Search over biaxial strain in the (001) plane for the target band gap of Mg2CdGeS4 (Cm)

This search looks for the biaxial strain in the (001) plane at which the band gap of Mg2CdGeS4 (Cm) comes to 0.35 eV, within 0.03 eV, using r2SCAN+rVV10 in VASP. The available runs cover 0, +1, +2 and +3 % and no other settings.

The search begins at 0 %, with a result of 0.00 eV.
Because the first run already sits at an extreme setting and its value is too low, the search can only move in one direction. The next run takes +1 % and yields 0.18 eV.
A linear estimate from the last two runs puts the target near +1.9 %. We run at +2 %, the closest available setting, and obtain 0.35 eV.
The result matches the target of 0.35 eV within the tolerance, and the search stops after three runs.